The target was a maximum zone-centre vibration frequency of 407.7 cm⁻¹, within 3.0 cm⁻¹, for Al2SbAs (R3m), to be reached by choosing the share of As replaced by P. The calculations were done with r2SCAN in the unnamed plane-wave code. No runs were possible at settings other than 0, 33.3, 66.7 and 100 %.

The search began at 0 %, which gave 360.7 cm⁻¹. Because the first run had already used an extreme setting and its value was too low, the search could only move in one direction. The next run used 66.7 %, which gave 409.3 cm⁻¹. That value was close enough to 407.7 cm⁻¹, and the search stopped there, having taken two runs. By interpolation between the runs, the value would be exactly 407.7 cm⁻¹ at about 64.5 %.